### Finding the biaxial strain in the (0001) plane at which AgAu2Sn (P-6m2) reaches a target density

For AgAu2Sn (P-6m2), which biaxial strain in the (0001) plane brings the density to 11.979 g/cm³? We accept a result within 0.010 g/cm³. Calculations are done with PBEsol, using GPAW 26.7.0. Only -0.8, 0, +0.8 and +1.6 % can be used as settings.

At -0.8 %, the first run gives 12.179 g/cm³. So far the value is too high. Physics helps here: stretching a crystal usually lowers its density. The next run therefore uses 0 % and gives 12.136 g/cm³. The last step went the right way, but not far enough. So we go further, to +0.8 %. This gives 12.045 g/cm³. The linear estimate from the last two runs is about +1.38 %. We take +1.6 %, the closest available setting. The result is 11.977 g/cm³. Close enough. The search stops after four runs.

The table sums up the runs. The rows follow the order of calculation.

```
strain (%)	density (g/cm³)
-0.8	12.179
0	12.136
0.8	12.045
1.6	11.977
```